At which isotropic strain does the volume per atom of WC (P-6m2) come to 11.0 Å³? We accept results within 0.1 Å³. The calculations use PBEsol in the unnamed plane-wave code. Only the following settings are possible for the runs: -2.92, 0, +1.07, +2.21 and +3.26 %.

The first result, at -2.92 %, is 9.4 Å³.

The value so far is too low. We know that a stretched lattice has more volume per atom. So the next run used 0 %. It gave 10.3 Å³.

We draw a straight line through the last two results. It meets the target at about +2.3 %. So we run at +2.21 %, the closest available setting, and get 11.0 Å³.

That is close enough to the target of 11.0 Å³. The search stops here.